At which share of Zn replaced by Cd does the lattice parameter b of Zn5Te2Se2S (Cm) come to 4.483 Å, within 0.020 Å? We run PET-OMat-S calculations in UPET 0.3.1 to find out. We restrict the search to 0, 20, 60, 80 and 100 %, since the setup allows runs at these settings only.

Our first run uses 0 % and returns 4.151 Å.

Because the first run starts at the end of the available range and falls short of the target, the search continues only on the remaining side. Setting 60 % follows and yields 4.318 Å.

The change goes the right way but does not reach the target yet. A run further on, at 80 %, gives 4.392 Å.

The direction is right and the step too small. We go on to 100 % and get 4.469 Å.

That meets the tolerance, and the search for 4.483 Å ends here.

The following table collects every run from the steps above in the order we carried them out.

\begin{tabular}{lr}
\hline
share replaced (\%) & b (Å) \\
\hline
0 & 4.151 \\
60 & 4.318 \\
80 & 4.392 \\
100 & 4.469 \\
\hline
\end{tabular}